So here's the problem: of 9 antimony-doped crystals that contain sulfur, which one has a change in volume per atom of 0.43 %, to within 0.10 %? We'll compute the change in volume per atom one candidate at a time, with r2SCAN+D3(BJ)-ATM in the unnamed plane-wave code. We can start from what earlier calculations tell us, namely the distance to the site's neighbours of each candidate:

| candidate | crystal structure | defect | mean distance to neighbours (Å) |
|---|---|---|---|
| GaS | P6_3/mmc | Sb-doped, cell of 32 atoms | 2.61 |
| AlAgSeS | R3m | Sb-doped, +3% biaxial strain in the (0001) plane, cell of 28 atoms | 2.69 |
| Cu3PS4 | Pmn2_1 | Sb-doped, cell of 32 atoms | 2.48 |
| ZnCu2SiS4 | Pmn2_1 | Sb-doped, cell of 32 atoms | 2.51 |
| ZnS | P6_3mc | Sb-doped, cell of 48 atoms | 2.53 |
| Zr3Se4S2 | R3 | Sb-doped, cell of 36 atoms | 2.90 |
| MoS2 | R3m | Sb-doped, cell of 48 atoms | 2.72 |
| SrCu2SiS4 | I-42m | Sb-doped, cell of 32 atoms | 2.48 |
| Zn5Cd2Se2S5 | R3m | Sb-doped, cell of 42 atoms | 2.67 |

So for antimony-doped crystals that contain sulfur, the earlier results suggest a rule: when the distance to the site's neighbours is larger, the change in volume per atom is mostly smaller. We use that to pick candidates.

For the first run we take Sb-doped Cu3PS4 and get 2.69 %. The value is above the target, so we move to Sb-doped MoS2, with its larger distance to the site's neighbours of 2.72 Å. It gives 0.40 %. That meets the target of 0.43 % within the tolerance, so this crystal is the answer. The search took two runs.